Calculations with rSCAN in GPAW 26.7.0 are made one candidate at a time, to find which of 13 crystals that contain silicon has a volume per atom of 21.9 Å³, within 0.5 Å³. The mean atomic mass of every candidate is already known and is listed below.

```
candidate	structure	mean atomic mass (u)
Si3C5	P-43m	18
ZnGa2SiAs4	I-42m	67
CoSi	CsCl type	44
VSi2	I4/mmm	36
Si3C	P-4m2	24
Si5Ge	P3m1	36
YSi2	P6/mmm	48
SnSiO4	Cmmm	35
SiSn	zinc blende	73
Cd4SiSnO8	F-43m	52
Si2GeC	P-4m2	35
Hf2SiN4	spinel	63
RuSi2	fluorite	52
```

A useful pattern holds for crystals that contain silicon in earlier results: a higher mean atomic mass mostly comes with a larger volume per atom. The first candidate is Si2GeC, and its volume per atom comes out as 15.1 Å³. Below the target, then. Next in line is Cd4SiSnO8, chosen for its higher mean atomic mass of 52 u, and it gives 12.8 Å³. Against expectation, Cd4SiSnO8 lands further from the target. Clearly mean atomic mass alone does not decide the outcome, and the search continues. To bring the value up, a crystal with a higher mean atomic mass is chosen: SiSn, at 73 u. It gives 27.1 Å³. Above the target, then. Next in line is Hf2SiN4, chosen for its lower mean atomic mass of 63 u, and it gives 11.5 Å³. The last two points suggest, along a straight line, a mean atomic mass near 70 u. Among those left, ZnGa2SiAs4 is closest at 67 u, and its result is 22.2 Å³. This is the crystal the search was looking for, found after five runs.